The biaxial strain in the (111) plane at which the electronic permittivity of Si3SnC4 (P-43m) reaches 8.046 within 0.005 is sought. It is determined by PBEsol calculations with VASP 6.6.1. Calculations can be carried out only at -1, -0.5, 0, +0.5 and +1 %.

The calculation at 0 % yields 8.017. This is too low, and the direction is not yet known, so a second run is made at -1 %. It gives 7.978.

This moved away from the target, so the next run is made at +0.5 % on the other side, yielding 8.044. This is within the tolerance, and the search ends.